Target: a mean nearest-neighbour distance of 2.222 Å for LuNbSe2O2 (P-4m2), to within 0.002 Å. Variable: pressure. Calculations: LDA, VASP. Calculations are available only at 0, 2, 4 and 8 GPa.

The search begins at 0 GPa with a result of 2.243 Å. The result is too high. The next setting, 4 GPa, was taken on the side indicated by the fact that pressure usually brings the atoms closer together. It gave 2.230 Å. The straight line through the previous two results meets the target at roughly 6.5 GPa, so the next run is at 8 GPa, the closest setting available. It gives 2.218 Å. Between the adjacent settings 4 GPa and 8 GPa the result passes the target 2.222 Å, but neither value is within the tolerance. The nearest result belongs to 8 GPa and is 2.218 Å. Interpolating linearly, the target would be reached at about 6.7 GPa.